**Lattice parameter c of Hf2Sn2TeS7 (Cm) as a function of pressure**

The aim is to find the pressure at which the lattice parameter c of Hf2Sn2TeS7 (Cm) reaches 7.306 Å, within 0.010 Å. This is determined by calculations with r2SCAN in VASP 6.6.1. The set of admissible settings is restricted to 0, 2, 4 and 6 GPa.

At 0 GPa, the starting point, the calculation returns 7.399 Å.
The present value is too high. As pressure usually shortens the lattice parameters, the appropriate next setting is 4 GPa. The calculation at this setting gives 7.220 Å.
On a linear estimate from the last two runs, the target lies near 2.1 GPa. The closest setting available is 2 GPa, and the result there is 7.302 Å.
This result is within the tolerance, and the search ends after three runs.